### Finding the pressure that gives GeSnO4 (P321) a chosen density

The task is to find the pressure at which GeSnO4 (P321) has a density of 3.659 g/cm³, to within 0.010 g/cm³. The calculations use PBEsol in VASP 6.6.1. Only the following settings are available for runs: 0, 0.5, 1 and 2 GPa.

At 0.5 GPa, the starting point, the result is 3.522 g/cm³. At this stage the value is too low. Physics helps with the next step: pressure raises the density. We therefore choose 2 GPa, which gives 3.663 g/cm³. This result is close enough to the target of 3.659 g/cm³, and we stop here after two runs.